# The mean nearest-neighbour distance of crystals of space group P-43m: a targeted search

The question addressed here is which of 10 crystals of space group P-43m has a mean nearest-neighbour distance of 2.569 Å, within 0.020 Å. The mean nearest-neighbour distance is calculated with LDA in the unnamed plane-wave code, one candidate at a time. The known mean atomic masses of the candidates are listed in the table below.

| candidate | mean atomic mass (u) |
|---|---|
| Si4GeC3 | 27.63 |
| Ta4GeC3 | 104.06 |
| In4AsP3 | 78.39 |
| Al3BP4 | 26.96 |
| Ga4SbP3 | 61.70 |
| Ti3TaC4 | 46.57 |
| In4SbP3 | 84.25 |
| Ti3SiC4 | 27.47 |
| FeCu3S4 | 46.84 |
| Ti4Ge3C | 52.67 |

Earlier results for crystals of space group P-43m show that those with a higher mean atomic mass mostly have a larger mean nearest-neighbour distance. This guides the choice of candidates. The first candidate is In4AsP3, whose mean nearest-neighbour distance comes out as 2.538 Å. As the value falls short of the target, the next candidate is chosen with a higher mean atomic mass. This is In4SbP3 (84.25 u), which yields 2.573 Å. For In4SbP3, the value of 2.573 Å falls within the tolerance, which concludes the search after two runs.